# Locating a crystal of specified bulk modulus among crystals of the CsCl type that contain cadmium

Which of 10 crystals of the CsCl type that contain cadmium has a bulk modulus of 71.82 GPa, within 3.00 GPa? The bulk modulus is calculated for one candidate at a time with PBEsol in VASP.

Values of the mean nearest-neighbour distance from earlier calculations are given for each candidate in the table below.

```
candidate  mean nearest-neighbour distance (Å)
SrCd                                     3.450
ScCd                                     3.021
LuCd                                     3.128
CaCd                                     3.267
CdAg                                     2.867
YCd                                      3.196
CdAu                                     2.878
BaCd                                     3.591
LaCd                                     3.342
GdCd                                     3.216
```

Among crystals of the CsCl type that contain cadmium, a larger mean nearest-neighbour distance has mostly gone with a lower bulk modulus in earlier results, and the choice is guided by this.

The search begins with CdAg, which gives 97.67 GPa.

The result exceeds the target. The next candidate is therefore ScCd, whose mean nearest-neighbour distance is larger at 3.021 Å, and it yields 76.54 GPa.

A straight line through the last two results puts the target at a mean nearest-neighbour distance of about 3.055 Å. Of the candidates left, LuCd comes nearest (3.128 Å), and it gives 69.80 GPa.

That result is within the tolerance, and this crystal is therefore the one sought.